Problem: which of 11 crystals of four elements has a mean nearest-neighbour distance of 2.5561 Å, within 0.0200 Å? I calculate the mean nearest-neighbour distance with PET-OMat-S in UPET 0.3.1, one candidate at a time. Known in advance is the mean atomic mass of each candidate, as follows.

```
candidate    structure  mean atomic mass (u)
ZnCdGe2P4          I-4                 55.87
AlIn4As2P3         R3m                 72.90
Co2NiIrSi8         R3m                 49.45
SrHfBiSb5       P4/mmm                135.49
ZrHfCo4Si4        Cmmm                 61.78
In2AgAuPd2       P-6m2                124.55
ZnBiAsSe           R3m                107.06
Ni3MoSi2Ge2         Pm                 59.18
RbGaCuN2         P-4m2                 49.35
HfTiCo2Si2      P2_1/m                 66.73
Al2GaTlSb4       P-4m2                101.89
```

I choose using a trend from earlier results for crystals of four elements: where the mean atomic mass is higher, the mean nearest-neighbour distance is mostly larger as well. I start with Ni3MoSi2Ge2, whose mean nearest-neighbour distance comes out as 2.3837 Å. Since that falls short, I pick AlIn4As2P3, with the higher mean atomic mass of 72.90 u. Its result is 2.5531 Å. This is the crystal I was looking for, found after two runs.